The lattice parameter a of W2MoO9 (Cmmm) should come to 7.27 Å, within 0.01 Å. Runs with PET-OMAD-S in UPET search for the pressure that gives it. Runs are possible only at 0, 2.5, 5, 7.5 and 10 GPa.

First run at 2.5 GPa: 7.37 Å. The value so far is too high. Since pressure usually shortens the lattice parameters, the next run uses 5 GPa, which gives 7.33 Å. The step helped but was too small, so 7.5 GPa is tried next and gives 7.30 Å. A straight line through the last two runs reaches the target at about 10.0 GPa. The nearest available setting, 10 GPa, gives 7.26 Å. The target, 7.27 Å, is reached within tolerance, so the search ends here after four runs.